Screening of crystals of space group C222 for a wanted maximum zone-centre phonon frequency without LO shift

Among 11 crystals of space group C222, one with a maximum zone-centre phonon frequency without LO shift of 244.61 cm⁻¹, within 10.00 cm⁻¹, is sought. The maximum zone-centre phonon frequency without LO shift is calculated for one candidate after another with PET-OMat-S in UPET 0.3.1.

The table below lists the mean nearest-neighbour distance of the candidates as known from earlier calculations.

```json
[
  {"candidate": "MgZnCd3Te4Se", "mean nearest-neighbour distance (Å)": 2.728},
  {"candidate": "Ga3Ge2BiS8", "mean nearest-neighbour distance (Å)": 2.482},
  {"candidate": "AuSn2Sb2", "mean nearest-neighbour distance (Å)": 2.946},
  {"candidate": "NiCu2Ir2Ru3", "mean nearest-neighbour distance (Å)": 2.632},
  {"candidate": "Ga8AuSb", "mean nearest-neighbour distance (Å)": 2.685},
  {"candidate": "ZrHf2TaSi8", "mean nearest-neighbour distance (Å)": 2.617},
  {"candidate": "AuPdSn8", "mean nearest-neighbour distance (Å)": 2.847},
  {"candidate": "CuPdSn8", "mean nearest-neighbour distance (Å)": 2.809},
  {"candidate": "TiNbSi3Ge", "mean nearest-neighbour distance (Å)": 2.577},
  {"candidate": "Ti3VO8", "mean nearest-neighbour distance (Å)": 1.946},
  {"candidate": "Nb2CrSi6", "mean nearest-neighbour distance (Å)": 2.520}
]
```

For crystals of space group C222, a larger mean nearest-neighbour distance has mostly been found together with a lower maximum zone-centre phonon frequency without LO shift. The next candidate is chosen on this basis. A maximum zone-centre phonon frequency without LO shift of 147.27 cm⁻¹ is obtained for the first candidate, AuPdSn8. This is too low, so a crystal with a smaller mean nearest-neighbour distance is taken next: MgZnCd3Te4Se, with 2.728 Å. It gives 245.68 cm⁻¹. The crystal sought is thus found after two runs.